This memo describes a search among 16 films that contain nickel for a crystal whose work function is 4.51 eV, within 0.02 eV. Each candidate is calculated in turn with r2SCAN+rVV10 in the unnamed code.

The following table gives the mean nearest-neighbour distance of the candidates, based on earlier calculations.

```
candidate,crystal structure,film,mean nearest-neighbour distance (Å)
BeNi(110),CsCl type,3.7 Å,2.2086
NiSi(100),Pmmn,4.4 Å,2.2899
Co2NiSi6(11-20),P-3m1,3.8 Å,2.2671
GaNi7P2(100),I4/mmm,5.4 Å,2.2353
AlNi(10-10),R-3m,3.9 Å,2.3685
Ta2Ni3(110),P4/nmm,6.6 Å,2.4871
Ni2Cu7(10-10),P-31m,3.7 Å,2.3884
NiIrSn4(101),P4/mmm,7.2 Å,2.6709
NiRuGe2(100),P2_1,4.8 Å,2.3990
Ni2PtIrSi4(010),–,"12 Å, Pt at the surface",2.3159
HfNiGe(110),half-Heusler,10.2 Å,2.4508
NiGe(100),Pnma,5.3 Å,2.3231
NiCu2(110),fluorite,7.5 Å,2.3278
NiSb2(010),Pnnm,6.3 Å,2.4941
Al6CoNi3Ru2(010),Cmmm,6.2 Å,2.4525
NiSn(100),Pnma,8.8 Å,2.5129
```

Among films that contain nickel, a larger mean nearest-neighbour distance has mostly gone together with a smaller work function in earlier results, and the search uses this to choose the next candidate.

1. We start with BeNi(110), which gives 5.07 eV.
2. The result is above the target. We therefore move to a crystal with a larger mean nearest-neighbour distance, namely NiSb2(010) (2.4941 Å), which gives 4.52 eV.

This meets the target: NiSb2(010) gives 4.52 eV. In total, two runs were needed.